## Searching crystals of three elements for a desired volume per atom

Among 10 crystals of three elements, we look for one with a volume per atom of 23.83 Å³, within 0.70 Å³, calculating the volume per atom with GFN1-xTB in tblite for one candidate at a time. For guidance we list the known mean atomic mass of each candidate:

| candidate | structure | mean atomic mass (u) |
|---|---|---|
| ZrSi2N4 | I-42d | 29.06 |
| Ga3In2P5 | I-4m2 | 59.37 |
| B4AsN3 | P-43m | 20.02 |
| Si5CN8 | I-4 | 18.89 |
| Ga4SnO8 | C2/m | 40.43 |
| SiGe2Sn3 | P3m1 | 88.25 |
| HfTi5N6 | C2/m | 41.82 |
| TiSi2N4 | Cc | 22.87 |
| ZrTiS4 | P-4m2 | 44.56 |
| SiGe2Sn | R3m | 73.01 |

In earlier results for crystals of three elements, candidates with a higher mean atomic mass mostly also had a larger volume per atom, so we let the mean atomic mass steer the search.

For SiGe2Sn3, the first candidate, we obtain 28.02 Å³. Since the value is too high, the next candidate should have a lower mean atomic mass. We chose SiGe2Sn, with 73.01 u, and found 25.52 Å³. Drawing a straight line through the last two points, we expect the target at a mean atomic mass of roughly 62.71 u. Ga3In2P5, at 59.37 u, is the nearest of those remaining and gives 23.67 Å³. This is close enough to 23.83 Å³ to satisfy the tolerance, and we take this crystal as the result.